### Finding the share of S replaced by N that gives ScS (rock salt) the wanted density

The task is to find out at which share of S replaced by N the density of ScS (rock salt) equals 3.78 g/cm³, within 0.03 g/cm³, using calculations with PBE in Quantum ESPRESSO. Only the settings 0, 33.3, 66.7 and 100 % can be used for the runs, so we have to pick from this list.

We start at 66.7 % and get 3.99 g/cm³. Too high. To see which way the value moves, we need a second run, this time at 33.3 %. It gives 3.77 g/cm³. This falls within the tolerance, so the search is finished. An interpolation between the runs puts the exact value of 3.78 g/cm³ at about 34.8 %.